Finding the share of Ge replaced by Bi that gives SiGe (Cm) a target lattice parameter b

To find the share of Ge replaced by Bi at which SiGe (Cm) has a lattice parameter b of 3.9223 Å (within 0.0030 Å), I ran a series of PBEsol calculations in the unnamed code. It should be said that the calculations are restricted to 0, 4, 6.67 and 10 %.

At 4 %, the calculation gives 3.9340 Å. Because the result is too high and the trend is not yet known, I ran a second calculation at 0 %. The result was 3.9238 Å. With the result inside the tolerance, the search stops at this point.